Calculations with vdW-DF-cx in SIESTA are used to find the share of Zn replaced by Cu at which the density of CaZn5 (P6/mmm) is 6.122 g/cm³, within 0.030 g/cm³. The set of settings at which runs are possible is limited to 0, 40, 60, 80 and 100 %.

At 100 %, the first calculation yields 6.741 g/cm³. The search began at an extreme of the available settings. The value obtained there was too high, which leaves only settings on one side. Of these, 60 % is taken next and gives 6.441 g/cm³. A straight line through the last two runs reaches the target at about 17 %. The nearest available setting, 0 %, gives 6.129 g/cm³. This value meets the target of 6.122 g/cm³ within the tolerance, and no further run is needed.